One at a time, 13 films with (010) faces that contain germanium are calculated with PBEsol in VASP until one has a work function of 4.52 eV, within 0.04 eV. Earlier calculations supply the following values of mean nearest-neighbour distance:

| candidate | crystal structure | film | mean nearest-neighbour distance (Å) |
|---|---|---|---|
| TaWSi2Ge2(010) | Amm2 | 9.3 Å | 2.59 |
| TiTaGe2(010) | Amm2 | 6.0 Å | 2.60 |
| W3Si5Ge(010) | Cm | 9.1 Å | 2.53 |
| Si4GeC(010) | Imm2 | 7.2 Å | 2.12 |
| HfTiSiGe(010) | P2_1/m | 7.4 Å | 2.53 |
| NiPdGe2(010) | Pmc2_1 | 6.0 Å | 2.41 |
| NiPtSiGe(010) | P2_1/m | 3.5 Å | 2.27 |
| CoNiGe2(010) | Pmn2_1 | 15.8 Å | 2.33 |
| TiSiGe(010) | Fdd2 | 8.6 Å | 2.56 |
| CoCuSiGe(010) | Pmc2_1 | 5.7 Å | 2.31 |
| TiGe2(010) | Fddd | 10.8 Å | 2.60 |
| Ca2AgGe(010) | Amm2 | 7.7 Å | 2.81 |
| TiNiGe(010) | Pnma | 3.7 Å | 2.36 |

For films with (010) faces that contain germanium, earlier results link a larger mean nearest-neighbour distance to lower values of work function in most cases, which guides the choice of candidate.

For NiPdGe2(010), the first candidate, the work function is 4.31 eV. Too low. Moving to a smaller mean nearest-neighbour distance, the next candidate is CoCuSiGe(010) (2.31 Å), which yields 4.14 eV. Moving to CoCuSiGe(010) took the result away from the target, so the mean nearest-neighbour distance is only a rough guide. The search goes on. With the value below the target, Si4GeC(010) is chosen for its smaller mean nearest-neighbour distance of 2.12 Å. Its result is 4.85 eV. By a straight line through the last two points, the target lies at a mean nearest-neighbour distance near 2.21 Å. The closest candidate left, NiPtSiGe(010) at 2.27 Å, yields 4.53 eV. This crystal is the one looked for, found after four runs.